Which pressure gives GeSn2 (P-3m1) a lattice parameter c of 10.83 Å, to within 0.02 Å? We find out by calculating with PBE in VASP 6.6.1. The settings we can actually compute are 0, 1.5, 3 and 4.5 GPa, and that is the full list.

We start at 0 GPa and get 11.06 Å. Right now we are too high. Here the physics helps: pressure usually shortens the lattice parameters. That points us to 3 GPa, which gives 10.83 Å. Close enough: the result sits within the tolerance, so the search ends here.